The uniaxial stress of Ti3Al3Ru2 (Pmm2) depends on the strain along [100] under uniaxial stress. The aim is a value of 1.367 GPa, within 0.200 GPa. The runs use PET-OMat-S in UPET. Calculations are available only at -1.6, -0.8, +0.8 and +1.6 %.

The search starts at +0.8 %. The result is 0.773 GPa. A result that is too low calls for a change of setting. The change is chosen because more stretching needs more tensile stress. +1.6 % is taken next. It yields 1.401 GPa. The result matches the target of 1.367 GPa within the tolerance. No further run is needed.